## Screening crystals of four elements by band gap

The question now is which of 15 crystals of four elements has a band gap of 1.77 eV, to within 0.10 eV. I calculate the band gap with LAK in VASP 6.6.1, one candidate at a time. Before these calculations, the structures had been relaxed with another method, namely PBEsol. Each candidate comes with a known mean atomic mass, given in this table.

```
candidate,mean atomic mass (u)
Y3AlGa2N6 (Cm),43
MgZn3Cd3Se7 (R3m),79
GaInAsP (Pmm2),73
AlIn2AsP2 (I-4m2),66
Sr2TiN2F2 (I4/mmm),41
La3TiAl2O9 (P4/mmm),44
Sc2AlInN4 (Pmm2),36
La2AlFeO6 (C2/m),46
YGaInP3 (C2/m),61
LiBeBO3 (P-1),12
AlSbAsP (Pmm2),64
AuPdBi4Sb4 (C222),163
Y2AlGa2N5 (Cm),41
Ba2La2CdO6 (I4/mmm),69
CoPdPtSi3 (P4mm),74
```

Among crystals of four elements, a higher mean atomic mass has mostly gone with a smaller band gap in earlier results, so I let that steer the search.

My first choice is La3TiAl2O9, with a result of 0.00 eV.

That is too low, so I turn to a crystal with a lower mean atomic mass: LiBeBO3, at 12 u. It gives 7.15 eV.

A linear estimate from the last two runs gives a mean atomic mass of about 36 u. The closest candidate still available is Sc2AlInN4, at 36 u, and it comes out at 1.86 eV.

This is near enough to 1.77 eV, and I take this crystal as the one sought.